## Determination of the strain along [0001] under uniaxial stress at which TiSi6C7 (R3m) attains a given transverse strain

The question to be answered is at which strain along [0001] under uniaxial stress the transverse strain of TiSi6C7 (R3m) reaches 0.21 %, within 0.02 %. It is answered by calculations with PBEsol in VASP. Only a limited set of settings is available for the calculations, namely -1.5, -0.75, +0.75 and +1.5 %.

A starting value of −0.09 % is obtained at +0.75 %.

It is known that a crystal that is stretched in one direction usually shrinks across it. With the current value too low, the setting is therefore moved to −1.5 %, and 0.21 % is obtained.

This is within the tolerance, and the search is ended.